The aim was to find the thickness of a film with (110) faces that brings the mean nearest-neighbour distance of Pt (fcc) to 2.6961 Å, within 0.0030 Å. The calculations used MEAM in LAMMPS. No setting other than 4.2, 7, 9.8 and 12.6 Å is accessible to the calculations.

We started at 4.2 Å and obtained 2.6322 Å. Starting at the limit of the range, the first run gave too low a value. The remaining settings all lie on one side of it. Of these, 9.8 Å comes next. Its run gives 2.6791 Å.

The last change moved toward the target but fell short. A run further on, at 12.6 Å, gave 2.6946 Å. This lies within the tolerance of the target value. No further runs are needed.